We want the pressure at which KSbF6 (P4_2/mcm) has a volume per atom of 13.510 Å³. A deviation of up to 0.200 Å³ is acceptable. The calculations use PBEsol in VASP. Only the settings 0, 2.5, 5 and 10 GPa are open to us.

The search starts at 0 GPa, which gives 16.890 Å³. So far the value is too high. We know that pressure lowers the volume per atom. The search therefore moves to 2.5 GPa. The result is 15.388 Å³. A straight line through the last two runs reaches the target at about 5.6 GPa. The nearest available setting is 5 GPa. It gives 14.516 Å³. Fitting a straight line to the last two runs gives about 7.9 GPa. So the next run is at 10 GPa. It gives 13.415 Å³. This falls within the tolerance. No further runs are needed.

The runs above are summarized in the table below. They appear in the order in which they were made.

```
pressure (GPa),volume per atom (Å³)
0,16.890
2.5,15.388
5,14.516
10,13.415
```